# Looking through crystals that contain silicon to match a required minimum direct gap

The question was which of 12 crystals that contain silicon would reach a minimum direct gap of 4.48 eV, to within 0.20 eV. To answer it, the minimum direct gap was calculated for one candidate after another with PBE, using SIESTA 5.4.2. The atomic positions and cell shapes came from an earlier relaxation with PBEsol.

The known mean atomic mass of the candidates is listed in the next table.

```
candidate  structure  mean atomic mass (u)
Zr2HfSiO8      P-4m2                 43.08
RuSi           P2_13                 64.58
Sc2Si2O7        C2/m                 23.46
HfSi7C8         P3m1                 29.45
WSiO5             Pm                 41.70
Mg2SiGeO6         R3                 24.53
HfSi2N4           Pm                 41.53
ScAlSi2O7         C2                 21.83
Ru2SiGe         P2_1                 75.71
Si13Ge           R3m                 31.27
Cd2SiGeO6         R3                 42.15
SiGe3           P3m1                 61.49
```

Earlier results for crystals that contain silicon showed that those with a higher mean atomic mass mostly had a smaller minimum direct gap, and this was used to guide the choice of candidates.

The first calculation was for Zr2HfSiO8, and the result was 1.71 eV.

Because the result was too low, the search turned to a lower mean atomic mass. ScAlSi2O7, with a mean atomic mass of 21.83 u, gave 4.71 eV.

The last two results, joined by a straight line, pointed to a mean atomic mass of about 23.46 u. The next candidate was therefore Sc2Si2O7, with 23.46 u, and it gave 4.58 eV.

This crystal was therefore the one sought, found after three runs.